Among 8 crystals of space group Pn-3m, the aim was to find one with a mean nearest-neighbour distance of 2.53 Å within 0.03 Å. The mean nearest-neighbour distance was calculated for one candidate at a time with PBE+D3 in Quantum ESPRESSO 7.5.

The table below lists the mean atomic mass, known in advance for each candidate.

| candidate | mean atomic mass (u) |
|---|---|
| Cu2O | 48 |
| Mg3As2 | 45 |
| Li2O | 10 |
| Na2O | 21 |
| Mg3P2 | 27 |
| Zn3Sb2 | 88 |
| Zn3P2 | 52 |
| Mg3Sb2 | 63 |

Earlier results for crystals of space group Pn-3m had shown a tendency for those with a higher mean atomic mass to have a larger mean nearest-neighbour distance as well, and the search made use of this. A first calculation for Mg3As2 yielded a mean nearest-neighbour distance of 2.66 Å. The next candidate, Mg3P2, was chosen for its lower mean atomic mass of 27 u, because the previous value was too high. It gave 2.58 Å. According to a linear estimate, the target corresponded to a mean atomic mass of about 16 u. The next candidate was Na2O (21 u), which gave 2.17 Å. No further candidate was calculated. Taken together, the results and the search rule indicated mean atomic mass between 21 u and 27 u for the wanted crystal, yet no untried candidate had a value there. Of all the results, that of Mg3P2 came closest, with 2.58 Å.